The strain along [001] under uniaxial stress required for a prescribed band gap in Ba2ZrSnO6 (P4/mmm)

Using CP2K at the PBEsol level, I search for the strain along [001] under uniaxial stress that brings the band gap of Ba2ZrSnO6 (P4/mmm) to 1.94 eV, with a tolerance of 0.03 eV. For this question I was limited to -1.5, 0, +1.5 and +3 %.

I start at 0 % and obtain 1.78 eV. The value so far falls short of the target. To find the right direction, I make a second run at −1.5 % and find 1.96 eV. This is close enough to 1.94 eV to meet the tolerance, and I stopped there. By interpolation between the runs, a value of exactly 1.94 eV corresponds to roughly −1.33 %.